Runs with PET-MAD-S 1.6 in UPET search for the pressure that brings the lattice thermal conductivity at 300 K of Si (diamond) to 169.6 W/(m K), within 0.4 W/(m K). At 0, 1.5, 3, 4.5 and 6 GPa a run is possible, and at no other setting.

Run one: 1.5 GPa, giving 163.7 W/(m K). Too low so far. With a single point the direction is unknown, so 0 GPa is tried next, giving 159.6 W/(m K). Drawing a straight line through the last two results puts the target at about 3.7 GPa. The run at 3 GPa, the nearest setting, gives 167.0 W/(m K). By a linear estimate, the target lies near 4.1 GPa. The next run uses the nearest setting, 4.5 GPa, and returns 169.5 W/(m K). This lies within the tolerance. Done in four runs.